Calculations with PBE in Quantum ESPRESSO are used to identify which of 12 crystals that contain rubidium has a formation energy of −1.29 eV/atom, to within 0.07 eV/atom. They are done one candidate at a time.

The candidates and their known mean atomic mass are as follows.

```
candidate   structure  mean atomic mass (u)
Rb2SnPbI6      P4/mmm                 125.8
RbF         rock salt                  52.2
RbLiNb2O6          R3                  37.4
RbKMg2F6        Fm-3m                  28.7
RbRu2SbO6      P4/mmm                  50.5
RbKCd2F6        Fm-3m                  46.3
RbLiSO4          P6_3                  26.9
CsRb2Sn3I9      P-3m1                 120.1
CsRbTeBr6       F-43m                  91.7
Rb2PtCl6        Fm-3m                  64.3
RbAgGeF6         P3m1                  42.2
RbBe2BO3F2        R32                  22.3
```

Since earlier results for crystals that contain rubidium show that a higher mean atomic mass mostly comes with a higher formation energy, the candidates are chosen with this in mind.

The search opens with RbF. Its formation energy is −2.69 eV/atom.

The result falls short of the target. The next candidate therefore has a higher mean atomic mass: CsRb2Sn3I9 (120.1 u), which gives −1.05 eV/atom.

The value is above the target, which points to a lower mean atomic mass. Accordingly, CsRbTeBr6 (mean atomic mass 91.7 u) is calculated and gives −1.18 eV/atom.

According to a straight line through the last two points, the target lies at a mean atomic mass of about 67.7 u. The remaining candidate closest to this is Rb2PtCl6 (64.3 u), giving −1.30 eV/atom.

The result falls within the tolerance, and the search among the crystals stops here after four runs.